### Selecting from crystals that contain barium by band gap

This brief records a search among 14 crystals that contain barium for a band gap of 1.1 eV (tolerance 0.2 eV). Each candidate is calculated in turn with GPAW 26.7.0 at the PBE0@PBE level. All calculations start from geometries previously relaxed with PBEsol.

Known values of mean atomic mass for the candidates are listed in the following table.

| candidate | mean atomic mass (u) |
|---|---|
| BaSnO3 (Imma) | 60.8 |
| BaSrF4 (P4/mmm) | 50.2 |
| BaAlGaCl2O3 (P-62c) | 44.1 |
| BaSrZrHfO6 (P4/nmm) | 59.1 |
| BaZrGa2O6 (R32) | 46.4 |
| BaSrZr2O6 (Amm2) | 50.3 |
| Ba2SrSeO6 (R-3) | 53.7 |
| BaTe (rock salt) | 132.5 |
| BaCaSb4O12 (P-31m) | 47.6 |
| Ba3Zr2HfO9 (Cmmm) | 61.1 |
| BaSr2S3 (P-3m1) | 68.1 |
| Ba2PbSb2 (Cmc2_1) | 145.1 |
| Ba2ZnN2 (I4/mmm) | 73.6 |
| BaZrO3 (I4/mcm) | 55.3 |

Earlier results for crystals that contain barium show that those with a higher mean atomic mass mostly have a smaller band gap. This relation guides the choice of the next candidate.

Calculation begins with Ba2ZnN2, which gives 1.9 eV. Being too high, the last result points to a higher mean atomic mass. BaTe, with 132.5 u, is calculated next and gives 2.9 eV. The result for BaTe moved away from the target, contrary to the rule of thumb, so mean atomic mass is not all that matters. The search continues. Since the value exceeds the target, the next candidate has a higher mean atomic mass. This is Ba2PbSb2 (145.1 u), which yields 1.0 eV. With this result inside the tolerance, the crystal is identified and the search stops.